The question was which of 10 crystals that contain potassium has a band gap of 8.80 eV, within 0.20 eV. The band gap was calculated with GLLB-SC in GPAW, for one candidate at a time. The calculations were done on structures that had previously been relaxed with r2SCAN.

The candidates are listed below together with their mean atomic mass, known from before.

| candidate | structure | mean atomic mass (u) |
|---|---|---|
| K4HgP2 | R-3m | 60 |
| Cs2KAsI6 | Fm-3m | 114 |
| K3BiCl6 | Fm-3m | 54 |
| KInS2 | R-3m | 55 |
| KCaCO3F | P-6m2 | 23 |
| KZnF3 | cubic perovskite | 32 |
| K2PbF6 | Fm-3m | 44 |
| KTaO3 | Cmmm | 54 |
| K2HfF6 | Fm-3m | 41 |
| KSrCO3F | P-6m2 | 29 |

Earlier results for crystals that contain potassium show that those with a higher mean atomic mass mostly have a smaller band gap, and this was used to guide the choice of candidates.

A value of 3.05 eV was obtained for K4HgP2, the first candidate.

Too low, so the search moved to a lower mean atomic mass, choosing KCaCO3F at 23 u. It gave 8.74 eV.

The target is met by KCaCO3F, which gave 8.74 eV. The search took two runs.